# Locating a crystal with a chosen elastic constant C11 among crystals of space group P6_3/mmc

The question here is which of 10 crystals of space group P6_3/mmc has an elastic constant C11 of 64 GPa to within 6 GPa. We calculate the elastic constant C11 candidate by candidate with EAM, using LAMMPS.

We start from the mean nearest-neighbour distance values of the candidates, which earlier calculations have already provided.

```
candidate  mean nearest-neighbour distance (Å)
Ni2Pd                                   2.4580
CoCu3                                   2.5250
Ag3Pt                                   2.8083
Au                                      2.8800
Pd                                      2.7440
Ag                                      2.8870
Mg                                      3.1780
Ni2Mo                                   2.4938
TiAg3                                   2.8944
MgAlAu2                                 2.7792
```

In earlier results for crystals of space group P6_3/mmc, candidates with a larger mean nearest-neighbour distance mostly had a lower elastic constant C11, so we let the mean nearest-neighbour distance steer the search. Calculating Ni2Mo first, we find an elastic constant C11 of 251 GPa. Since the value is too high, the next candidate should have a larger mean nearest-neighbour distance. We chose Mg, with 3.1780 Å, and found 66 GPa. This is close enough to 64 GPa to satisfy the tolerance, and we take this crystal as the result.